This page tracks a search: what share of In replaced by Pb brings the volume per atom of In2Ru (P4/mmm) to 23.69 Å³, to within 0.10 Å³? The calculations use PBEsol in the unnamed plane-wave code. We pick the answer from 0, 25, 50, 75 and 100 %, because those are the only settings we can run.

We begin with 0 %, which gives 20.71 Å³. Our first run sits at an extreme setting, and its value comes out too low. Only settings on one side remain, so we try 25 % next, which gives 21.27 Å³. The direction is right but the step falls short. A run at 50 % gives 22.13 Å³. A straight line through the last two points meets the target at roughly 95 %. At 100 %, the nearest setting, we get 23.67 Å³. That is close enough to the target of 23.69 Å³, and the search ends.